Searching among crystals that contain sulfur for a chosen minimum direct gap

This search asks which of 11 crystals that contain sulfur reaches a minimum direct gap of 1.599 eV, with a tolerance of 0.090 eV. The calculations use PBEsol in PySCF 2.15.1 and treat the candidates one by one. Before these calculations, the crystal structures had already been relaxed with a different method, PBE.

Before calculating anything, we collect the known mean atomic mass of every candidate in a table.

```
candidate   structure  mean atomic mass (u)
Al2S3            R-3c                  30.0
CdS            P6_3mc                  72.2
Cd2SeS            R3m                  84.0
SrS         rock salt                  59.8
Pb2SeS            R3m                 131.4
Ca2ZrHfS6          R3                  54.2
Ca2CdHgS4        P3m1                  65.2
CdPbS2         Pmn2_1                  95.9
Zn2SeS         P6_3mc                  60.4
TlReS4       I4_1/amd                  86.5
SnPb5Se2S4       C2/m                 120.1
```

Earlier results for crystals that contain sulfur show that those with a higher mean atomic mass mostly have a smaller minimum direct gap, and we can use this to guide our choice.

We begin with Zn2SeS, whose minimum direct gap comes out as 1.199 eV. Since the result is too low, the next candidate should have a lower mean atomic mass. Ca2ZrHfS6, at 54.2 u, gives 1.559 eV. Since this result falls within the tolerance, we have found the crystal that matches 1.599 eV, after two runs.